**Finding the biaxial strain in the (10-10) plane for a set density in ZrHfN2 (P-6m2)**

Here, PET-OMat-S calculations in UPET 0.3.1 locate the biaxial strain in the (10-10) plane that gives ZrHfN2 (P-6m2) a density of 10.19 g/cm³ to within 0.02 g/cm³. Runs are possible at 0, +0.75, +1.5 and +2.25 % only.

The search begins at 0 %, which yields 10.35 g/cm³. The value so far is too high. Since stretching a crystal usually lowers its density, the search moves to +1.5 %, which gives 10.14 g/cm³. The target lies between the results at 0 % and +1.5 %, so the next run uses +0.75 %, which lies between them. It gives 10.25 g/cm³. Between the neighbouring settings +0.75 % and +1.5 % the result passes 10.19 g/cm³, yet neither setting reaches the tolerance. The search reports +1.5 % as the closest, with 10.14 g/cm³, and estimates from a straight line that the target lies at about +1.16 %.